Tuning the volume per atom of Al4PN3 (Pm) by share of Al replaced by Ga

Aim: the share of Al replaced by Ga that brings the volume per atom of Al4PN3 (Pm) to 13.318 Å³, within 0.040 Å³. Method: PBEsol in VASP 6.6.1. The protocol allows runs at 0, 25, 50, 75 and 100 % and at no other settings.

I start at 0 %. The result is 12.489 Å³.

Because the starting setting was already at the edge of the range and its result was too low, the search can only move in one direction. I take 50 % and obtain 12.917 Å³.

Drawing a straight line through the last two runs puts the target at roughly 97 %. I take 100 %, the nearest available, and get 13.290 Å³.

With 13.290 Å³ at 100 %, the target of 13.318 Å³ is met. I needed three runs.